Target: a density of 5.68 g/cm³, with a tolerance of 0.10 g/cm³, from a pool of 12 crystals that contain zirconium. We calculate candidates one by one with r2SCAN in VASP.

Here is the mean atomic mass of every candidate, which we know beforehand.

\begin{tabular}{lr}
\hline
candidate & mean atomic mass (u) \\
\hline
Sr3ZrHf2O9 (Cmmm) & 57 \\
ZrTi2GeO8 (Cm) & 32 \\
Zr2Nb3C2N3 (I4mm) & 53 \\
ZrHfSi2Se8 (C222) & 80 \\
ZrHf2GeO8 (Cmmm) & 54 \\
Zr2HfNbSi4 (Pm) & 71 \\
Ba2ZrTaO6 (P4/mmm) & 64 \\
LiZr2AlO6 (P4/mmm) & 31 \\
ZrHf4NbN6 (P3m1) & 82 \\
ZrV2MoSi4 (Pmm2) & 50 \\
Sr3ZrTi2O9 (P4/mmm) & 40 \\
ZrTi6PtSi8 (Pm) & 50 \\
\hline
\end{tabular}

For crystals that contain zirconium, earlier results point to a pattern: when the mean atomic mass is higher, the density is mostly higher as well. We choose candidates with that in mind.

For Ba2ZrTaO6, the first candidate, the density is 7.46 g/cm³. Too high, which points to a lower mean atomic mass. ZrV2MoSi4, at 50 u, gives 5.65 g/cm³. This is the crystal we were after, found after two runs.